At what strain along [001] under uniaxial stress does the band gap of SrTe (rock salt) reach 1.58 eV, within 0.01 eV? Calculations with PBE in GPAW answer the question. A separate method, PBEsol, was used to relax the structures first. The calculations could be run only at -3, -2, -1 and 0 %.

We start at 0 %. The result is 1.70 eV. Starting at one end of the range gave a value above the target. The search can now only go in one direction. It continues with −1 %. The result there is 1.67 eV. The value moved toward the target but did not reach it. The next run, at −3 %, goes further. It gives 1.58 eV. That counts as a match for 1.58 eV. The search stops after three runs.